At what pressure does the volume per atom of TiAl3 (I4/mmm) come to 14.90 Å³, within 0.03 Å³? Calculations with PBEsol in VASP provide the answer. Only a fixed set of settings could be run, namely 0, 1.5, 3, 4.5 and 6 GPa.

The first run, at 0 GPa, gave 15.57 Å³. The last result was too high, and because pressure lowers the volume per atom, the following run used 1.5 GPa. It returned 15.37 Å³. The last two runs, joined by a straight line, point to about 5.0 GPa. I therefore calculated at 4.5 GPa and obtained 15.00 Å³. A linear estimate from the last two results puts the target near 5.3 GPa. I used the closest available setting, 6 GPa, which gave 14.83 Å³. This search found no suitable setting. For the neighbouring settings 4.5 GPa and 6 GPa, the results lie on either side of 14.90 Å³, each outside the tolerance. I take 6 GPa, at 14.83 Å³, as the closest, and linear interpolation suggests about 5.4 GPa.